Search log for Se (P3_121): which share of Se replaced by S gives a band gap of 2.1 eV, with a tolerance of 0.1 eV? Each point is an HSE06@PBE calculation in GPAW. No relaxation was part of these runs. The structures had already been relaxed with PBE+D3(BJ). We can run at 0, 33.3, 66.7, 83.3 and 100 %, with nothing in between.

Run 1, at 100 %, comes out at 2.7 eV. With the starting run at the edge of the range and its value too high, all remaining candidates lie on one side. Result for 66.7 %: 2.1 eV. Close enough to 2.1 eV. Done after two runs.